## Setting the volume per atom of NaInSe2 (R-3m) by way of the pressure

The question is at what pressure the volume per atom of NaInSe2 (R-3m) equals 21.97 Å³, give or take 0.09 Å³. Each run is a PBEsol calculation in VASP 6.6.1. Only a fixed set of settings can be run here: 0, 1, 2 and 4 GPa.

We start at 1 GPa and get 23.26 Å³. We are too high at the moment. Since pressure lowers the volume per atom, 4 GPa is the sensible next step. It comes out at 21.97 Å³. Good enough. The search is finished.